## How we picked a crystal by its change in volume per atom from point defects in crystals that contain gallium

Here the task was to find, among 10 point defects in crystals that contain gallium, a crystal with a change in volume per atom of 1.13 % (tolerance 0.07 %). We worked through them one by one with GFN1-xTB calculations in tblite. From earlier calculations we already had the distance to the site's neighbours of each candidate, listed below.

| candidate | crystal structure | defect | mean distance to neighbours (Å) |
|---|---|---|---|
| AlGa5As6 | Cm | 6.67% Sn | 2.68 |
| Al2Ga2SbAs3 | C2 | P-doped, cell of 32 atoms | 2.40 |
| Ga6SbAs5 | P3m1 | Si-doped, cell of 36 atoms | 2.39 |
| Al2Ga3InP6 | P3m1 | 11.1% Si | 2.28 |
| Al3Ga3AsP5 | Cm | Sn-doped, cell of 24 atoms | 2.66 |
| AlGa2As2P | Imm2 | 25% Pb, −1% biaxial strain in the (010) plane | 2.76 |
| Ga2AsP | Cm | 11.1% Se, −0.75% biaxial strain in the (11-20) plane | 2.56 |
| GaP | wurtzite | Si-doped, −0.75% biaxial strain in the (0001) plane, cell of 36 atoms | 2.25 |
| GaAlAs2 | R3m | Sb-doped, cell of 28 atoms | 2.62 |
| Al2Ga3As5 | Imm2 | Zn-doped, cell of 30 atoms | 2.54 |

Among point defects in crystals that contain gallium, earlier results showed a larger distance to the site's neighbours mostly going with a larger change in volume per atom, and that guided which candidate we picked.

The first candidate was AlGa2As2P with 25% Pb, and its change in volume per atom came out as 4.41 %. Since the result was above the target, we moved to a smaller distance to the site's neighbours and took P-doped Al2Ga2SbAs3 (2.40 Å), which gave −0.49 %. From the last two results, a straight line gave about 2.52 Å as the distance to the site's neighbours to aim for. Among the remaining crystals Zn-doped Al2Ga3As5 was closest, at 2.54 Å, and it gave 0.13 %. Since the result was below the target, we moved to a larger distance to the site's neighbours and took Sn-doped Al3Ga3AsP5 (2.66 Å), which gave 1.11 %. That matched the target of 1.13 %, and the search ended after four runs.